I looked for a maximum zone-centre phonon frequency without LO shift of 207.17 cm⁻¹, within 10.00 cm⁻¹, among 11 crystals that contain antimony. Each candidate was calculated in turn, using PET-MAD-S 1.6 in UPET.

For guidance I used the mean atomic mass, which is known for all of them:

```
candidate	structure	mean atomic mass (u)
PtSb2	Pa-3	146.20
Al4SbAsP2	Pmm2	45.82
Li2PbSbP	P4mm	74.76
MgAuSb	half-Heusler	114.35
Al2Ga2SbN3	Pm	44.65
InB3Sb4	P-43m	79.29
Al2GaSbAs2	P3m1	65.88
Ga3In2Sb5	Imm2	104.76
SrHfSb6	Cm	124.58
Al7Sb2As4P	R3m	54.50
InSb	rock salt	118.29
```

Earlier results for crystals that contain antimony show that those with a higher mean atomic mass mostly have a lower maximum zone-centre phonon frequency without LO shift. I used that to pick the next candidate.

InSb came first, with a result of 97.46 cm⁻¹.

The value was too low, so the next candidate needed a lower mean atomic mass. MgAuSb has 114.35 u. Its result was 193.23 cm⁻¹.

That is too low, so I picked a crystal with a lower mean atomic mass: InB3Sb4, at 79.29 u. It gave 535.81 cm⁻¹.

The last two results, on a straight line, call for a mean atomic mass near 112.92 u. Among the remaining crystals, Ga3In2Sb5 is closest with 104.76 u. Its result was 210.61 cm⁻¹.

That matches 207.17 cm⁻¹ within the tolerance. This is the one. It took four runs.